Among 12 crystals that contain bromine, the aim is to find one with a density of 4.97 g/cm³, within 0.20 g/cm³, by calculating the density with PBE in the unnamed code for one candidate after another.

The table below lists the mean atomic mass, already known, for each candidate.

| candidate | structure | mean atomic mass (u) |
|---|---|---|
| La4Sb2BrClF4 | Pmm2 | 82.54 |
| Cu3IBr2 | P-3m1 | 79.56 |
| Li3AgBrCl3 | I4mm | 39.37 |
| CuBiBr4 | Cmmm | 98.69 |
| Hg2AsBr | R-3m | 139.00 |
| PbBr2 | rutile | 122.34 |
| Cs2Pb2I5Br | I4/mmm | 139.46 |
| Rb2SnBrCl5 | I4mm | 60.76 |
| Rb2SnBr3Cl3 | Fmm2 | 70.63 |
| K2Li2AsBr | R3m | 41.15 |
| InBrO | Fddd | 70.24 |
| Mg2BrCl3 | P-6m2 | 39.14 |

Since earlier results for crystals that contain bromine show a higher mean atomic mass mostly going with a higher density, the candidates are chosen accordingly.

The first candidate is Rb2SnBrCl5, and its density comes out as 3.09 g/cm³. The value falls short, so the choice falls on a higher mean atomic mass: CuBiBr4 (98.69 u) yields 5.09 g/cm³. Since this is within the tolerance of the target value, this crystal is the one that was looked for, found after two runs.